We want to find the share of Sr replaced by Ba at which Sr5Al9 (R-3m) has a volume per atom of 27.82 Å³, within 0.10 Å³. The runs are done with PET-MAD-S 1.6 in UPET. Keep in mind that calculations are available only at 0, 20, 60, 80 and 100 %, so the answer has to be one of these settings.

Starting at 80 %, we find 27.30 Å³. Since the result lies below the target and a single run shows no trend, we add a run at 60 %. It gives 26.97 Å³. We moved away from the target, so the next run is at 100 %, in the opposite direction. It gives 27.75 Å³. That is close enough to the target of 27.82 Å³, and the search ends after three runs.